Out of 13 crystals of space group Amm2, which one has a density of 4.6 g/cm³ within 0.3 g/cm³? Candidates are calculated one at a time with MACE-MPA-0 in MACE 0.3.16 to answer this.

The mean atomic mass is already known for every candidate and is listed below.

| candidate | mean atomic mass (u) |
|---|---|
| Ti5NiSi2B | 41 |
| TiTaSi4 | 57 |
| Ga12Co3Ir | 75 |
| Co3Pd2PtSi3 | 74 |
| Ba2ScNbO6 | 51 |
| ZrW2MoN2 | 97 |
| TiAl4Mo | 42 |
| La3Rh3SnSb2 | 121 |
| Cu6SbAsSe8 | 76 |
| RuW | 142 |
| Pt3Ge3BC | 103 |
| Al3BP3N | 25 |
| CrW2As2C | 97 |

Among crystals of space group Amm2, earlier results indicate that a higher mean atomic mass usually goes with a higher density. That trend is used to guide the search.

The first candidate is La3Rh3SnSb2, and its density comes out at 8.6 g/cm³.

That is too high, so the next candidate should have a mean atomic mass that is lower: Cu6SbAsSe8, with 76 u. It gives 5.5 g/cm³.

A straight line through the last two results puts the target at a mean atomic mass of about 63 u. Of the remaining candidates, TiTaSi4 comes closest at 57 u, and it gives 6.5 g/cm³.

This is a step away from the target for TiTaSi4, which the rule of thumb did not predict, so the mean atomic mass is not the whole story. The search continues with the remaining candidates. As the result lies above the target, the search continues with Ti5NiSi2B, where the mean atomic mass is lower at 41 u, and obtains 4.9 g/cm³.

This is the one we were after, which ends the search after four runs.